Dependence of the density of Cd3Hg2Te5 (R3m) on the pressure

This section determines the pressure that brings the density of Cd3Hg2Te5 (R3m) to 6.344 g/cm³, to within 0.010 g/cm³, using PBE as implemented in VASP 6.6.1. Calculations are available only at the settings 0, 0.5, 1 and 1.5 GPa.

The first run, at 0 GPa, gives 6.259 g/cm³. It is established that pressure raises the density. Since the value so far is too low, the search moved to 1 GPa, where the calculation gave 6.430 g/cm³. A linear estimate from the last two results places the target near 0.50 GPa. The closest setting that can be used is 0.5 GPa, and it yields 6.347 g/cm³. Since this value is within the tolerance of the target value, no further runs are needed.